# The density of Hf2SiSnO8 (I-4m2) as a function of the biaxial strain in the (110) plane

For Hf2SiSnO8 (I-4m2), the aim is a density of 7.47 g/cm³, within 0.01 g/cm³, and the quantity to be varied is the biaxial strain in the (110) plane. The calculations were carried out at the PET-OMAD-S level in UPET 0.3.1. Calculations are, however, available only at -4.5, -3, -1.5 and 0 %, so the answer must be drawn from these settings alone.

Starting at 0 %, one obtains 7.38 g/cm³. -3 % is the setting taken next. The reasoning is straightforward: the value is at present too low, and stretching a crystal usually lowers its density. At -3 % the calculation gives 7.56 g/cm³. A straight line through the last two runs reaches the target at about -1.5 %. The nearest available setting is -1.5 %, which gives 7.47 g/cm³. This falls within the tolerance, and the search concludes after three runs.